We look for the strain along [0001] under uniaxial stress that gives KSrCO3F (P-6m2) a volume per atom of 15.95 Å³, within 0.01 Å³, using r2SCAN calculations in the unnamed code. For this exercise, the available settings are limited to -0.75, 0, +0.75 and +1.5 %.

We start at 0 % and obtain 16.04 Å³.

So far the result is too high, and it is known that stretching a crystal usually gives it more volume. The search therefore continues with -0.75 % and obtains 15.95 Å³.

This result lies within the tolerance, and the search ends here.